The question is at which pressure the density of ZrTiO4 (R-3m) comes to 5.70 g/cm³, within 0.01 g/cm³. It was answered by calculations with PBEsol using VASP 6.6.1. Only the values 0, 3, 6 and 9 GPa can be sampled in the calculations.

At 0 GPa, the first calculation yielded 5.63 g/cm³. Because pressure raises the density, a value that is too low indicates on which side the next setting should lie. Accordingly, 6 GPa was tried, with a result of 5.75 g/cm³. According to a straight line through the two latest results, the target lies at about 3.5 GPa. At 3 GPa, the nearest possible setting, 5.69 g/cm³ was obtained. With this, the target was reached to within the tolerance after three runs in total.